### The elastic constant C11 of crystals with the cubic perovskite structure: a search for a target value

There are 16 crystals with the cubic perovskite structure to choose from. The aim is an elastic constant C11 of 93 GPa, within 10 GPa. Candidates are calculated one after the other with PBE in Quantum ESPRESSO 7.5. Each candidate's mean nearest-neighbour distance is available from earlier calculations. These values appear in the table that follows.

```
candidate,mean nearest-neighbour distance (Å)
BaRuO3,2.1942
GaBiO3,2.1111
GeSnO3,2.1910
CsCaCl3,2.9571
YTiO3,2.1037
RbMgF3,2.2358
SrMoO3,2.1642
PbZrO3,2.2660
RbMnF3,2.3280
SrHfO3,2.2471
CaTaO3,2.1783
RbCaF3,2.4434
CsPbF3,2.6546
KTaO3,2.1796
SrZrO3,2.2573
SrMnO3,2.0798
```

For crystals with the cubic perovskite structure, earlier results indicate that the mean nearest-neighbour distance and the elastic constant C11 tend to move in opposite directions. This informs which candidate to try.

The first candidate is PbZrO3. Its elastic constant C11 comes out as 292 GPa. This is too high. The next candidate should have a larger mean nearest-neighbour distance. We take CsPbF3, with a mean nearest-neighbour distance of 2.6546 Å. It gives 81 GPa. This is too low. The next candidate should have a smaller mean nearest-neighbour distance. We take RbCaF3, with a mean nearest-neighbour distance of 2.4434 Å. It gives 100 GPa. The result matches the target of 93 GPa. This crystal is the one sought.